## YSc2Al3N6 (C2/m): determination of the biaxial strain in the (001) plane that yields a target density

This section describes a search for the biaxial strain in the (001) plane that brings the density of YSc2Al3N6 (C2/m) to 4.48 g/cm³, with a tolerance of 0.01 g/cm³. All runs use PBEsol in Quantum ESPRESSO 7.5. Runs are restricted to the settings -2, -1, 0, +1 and +2 %.

The first run is made at 0 % and gives 4.55 g/cm³. So far the result is too high. It is known that stretching a crystal usually lowers its density. The search is therefore moved to +2 %, and 4.41 g/cm³ is obtained. From a linear estimate based on the last two results, the target is expected near +1.0 %. The closest setting that can be used is +1 %, where 4.48 g/cm³ is obtained. The target is thereby met within the tolerance, so no further runs are made.